### Finding the pressure that gives ZrO (P-62m) a chosen lattice parameter a

For ZrO (P-62m), I searched for the pressure that gives a lattice parameter a of 5.133 Å within 0.008 Å, using calculations with PBEsol in VASP. The settings available to me were 0, 5, 10, 15 and 20 GPa, and no others.

For a starting point I chose 0 GPa. This gave 5.253 Å. The value so far was too high. Since pressure usually shortens the lattice parameters, I moved to 5 GPa, which gave 5.210 Å. Using the last two runs for a linear estimate, I expected the target at roughly 14.0 GPa. At 15 GPa, the closest setting I had, the result was 5.133 Å. That is close enough to the target of 5.133 Å, and the search ended after three runs.